The mean nearest-neighbour distance of FeN (zinc blende) as a function of thickness of a film with (110) faces

The question is which thickness of a film with (110) faces gives FeN (zinc blende) a mean nearest-neighbour distance of 1.7664 Å, within 0.0010 Å. Runs at several settings with PET-OMat-S in UPET answer it. For reference, the available settings are 6, 7.5, 9 and 10.5 Å, and no others.

The first run, at 7.5 Å, gives 1.7760 Å.

Since the result is too high and the direction is not yet known, the next run is at 6 Å. It yields 1.7662 Å.

The result meets the target within the tolerance, which ends the search after two runs.